### Tuning the ionisation energy of Al2GaAs3 (P3m1) by thickness of a film with (11-20) faces

Which thickness of a film with (11-20) faces gives Al2GaAs3 (P3m1) an ionisation energy of 5.52 eV? The tolerance is 0.01 eV. Runs with PBEsol in GPAW settle this. The permitted settings are 4, 6, 8 and 10 Å. Runs at other settings are not possible.

Starting at 8 Å gives a value of 5.26 eV. The result is too low. A second point is needed to find the direction. At 10 Å the value is 5.22 eV. The value moved away from the target. A run at 4 Å, on the other side, is made next. Its result is 5.52 eV. This is close enough to the target. No further runs are needed.